**Searching crystals of three elements for a chosen electronic permittivity**

Candidate by candidate, PBE calculations in VASP test 11 crystals of three elements for an electronic permittivity within 0.10 of 4.74. Each candidate's band gap comes from earlier calculations and appears in the table below.

```
candidate          band gap (eV)
CdZnS2 (Pmn2_1)              1.4
SrHBr (P4/nmm)               3.8
ZrGeO4 (Pmn2_1)              1.8
Rb8Se3S (Pm-3m)              1.8
Al5BN6 (R3)                  4.3
GeSnSe4 (I-4)                1.4
HfGeO4 (I-4m2)               2.8
ZrTiO4 (I4_1/amd)            3.4
ZrHf3O8 (Immm)               3.7
Sc3AlO6 (R3)                 4.3
CsKBr2 (R-3m)                4.2
```

Earlier data on crystals of three elements suggest that the band gap and the electronic permittivity move apart: a larger band gap mostly comes with a lower electronic permittivity. The choice of candidates follows this. For GeSnSe4, the first candidate, the calculation returns 6.99. Since the value lies above the target, we choose ZrTiO4 for its larger band gap, 3.4 eV. Its result is 5.19. On a straight line, the target sits at a band gap around 3.9 eV. We pick SrHBr, whose band gap of 3.8 eV comes closest, and obtain 3.87. A linear estimate places the target at a band gap of about 3.5 eV. The candidate nearest to that is ZrHf3O8, at 3.7 eV, and it gives 4.76. With that, the search finds its crystal and ends.